You wanted to know which of the 11 crystals of space group R32 that contain oxygen has a band gap of 4.55 eV, within 0.10 eV. Since the band gap has to be calculated for one candidate at a time, I ran them one after another with LDA in Quantum ESPRESSO. For the structures, I took the ones previously relaxed with PBEsol. The table below lists the mean atomic mass of each candidate, which was already known.

| candidate | mean atomic mass (u) |
|---|---|
| Sc2ZrPbO6 | 48 |
| YSc3B4O12 | 23 |
| SrSc2HfO6 | 45 |
| AlGaO3 | 29 |
| LaScO3 | 46 |
| SrZr3O6 | 46 |
| BaSc2ZrO6 | 41 |
| LaSc3B4O12 | 25 |
| ScAlO3 | 24 |
| GaInO3 | 47 |
| SrSc2SnO6 | 39 |

In earlier results for crystals of space group R32 that contain oxygen, the ones with a higher mean atomic mass mostly have a smaller band gap, so I picked candidates with that in mind. To begin with I took ScAlO3, which gave 4.31 eV. To bring the value up, the next candidate needed a lower mean atomic mass, so I took YSc3B4O12 (23 u), which gave 4.51 eV. That matches 4.55 eV, so this crystal is the one the search was after.